# Progress on finding the strain along [0001] under uniaxial stress that gives Ga3AlN4 (P3m1) the wanted minimum direct gap

For Ga3AlN4 (P3m1) we set out to find the strain along [0001] under uniaxial stress at which its minimum direct gap reaches 3.447 eV, within 0.020 eV, by calculation with G0W0@PBE in VASP 6.6.1. Before these calculations, the crystal structures had been relaxed with PBE. Our runs are restricted to -1, 0, +1 and +2 %, which means any answer must come from among these points.

A first run at 0 % yielded 3.358 eV. As the value fell short of the target and one point could not show the way, we added a run at +1 %, which returned 3.249 eV. A straight line through the last two runs reaches the target at about −0.8 %. The nearest available setting is −1 %, and the run there gave 3.458 eV. Since this is within the tolerance, the search was complete.

The following table gathers the runs covered so far and keeps them in the order in which they were done.

```
strain (%)  minimum direct gap (eV)
0                             3.358
1                             3.249
−1                            3.458
```